**A search over crystals of three elements for a given entropy at 298 K**

Among 9 crystals of three elements, one is sought with an entropy at 298 K of 14 J/(K·mol of atoms), within 1 J/(K·mol of atoms). Since each entropy at 298 K must be calculated with PBEsol in Quantum ESPRESSO, the candidates are taken one by one. Earlier calculations give the mean nearest-neighbour distance for each candidate, as shown below.

| candidate | structure | mean nearest-neighbour distance (Å) |
|---|---|---|
| YScB4 | Pmmm | 2.07 |
| VGaO4 | Cmcm | 1.75 |
| HgCdSe2 | R3m | 2.65 |
| Ta2AlB6 | R-3m | 1.95 |
| LaRh2Si2 | I4/mmm | 2.55 |
| MoSiGe | I4mm | 2.61 |
| SrCu2Si2 | I4/mmm | 2.56 |
| Rb3TaO8 | I-42m | 1.87 |
| Sc4SN3 | Pm-3m | 2.33 |

Earlier results for crystals of three elements show that those with a larger mean nearest-neighbour distance mostly have a higher entropy at 298 K. This guides the choice of the next candidate.

The calculation for Sc4SN3, the first candidate, yields 19 J/(K·mol of atoms). Since the value lies above the target, YScB4 follows, with its smaller mean nearest-neighbour distance of 2.07 Å. It yields 13 J/(K·mol of atoms). This crystal is therefore the one that was sought, and the search ends here.